**A search of crystals of two elements for a given density**

The task is to find, among 14 crystals of two elements, one with a density of 2.412 g/cm³, within 0.600 g/cm³. Candidates are calculated one by one with PET-OMAD-S in UPET 0.3.1. The following table gives the mean atomic mass, known in advance, for all candidates:

| candidate | structure | mean atomic mass (u) |
|---|---|---|
| Li7Ge2 | Cmmm | 21.5 |
| PbBi | P4/mmm | 208.1 |
| LiO | Pnma | 11.5 |
| PbSe | rock salt | 143.1 |
| RbBr | rock salt | 82.7 |
| SrPt2 | cubic Laves | 159.3 |
| AlAs | wurtzite | 51.0 |
| AgMo | P4/nmm | 101.9 |
| Ir3W | P6_3/mmc | 190.1 |
| W7Mo | Pm-3 | 172.9 |
| Te5Se3 | I4/mmm | 109.4 |
| PbCl2 | fluorite | 92.7 |
| Si3Ge | Cc | 39.2 |
| ZrSi2 | Cmcm | 49.1 |

Earlier results for crystals of two elements show that a higher mean atomic mass mostly goes with a higher density. This guides the choice among these candidates.

First comes PbCl2. The calculated density is 5.562 g/cm³. This is too high. The next candidate should have a lower mean atomic mass. AlAs, at 51.0 u, gives 3.696 g/cm³. A linear estimate from the last two results points to a mean atomic mass of about 22.3 u. The closest candidate left is Li7Ge2, with 21.5 u. Its result is 2.425 g/cm³. This crystal meets the target. No further candidates are needed.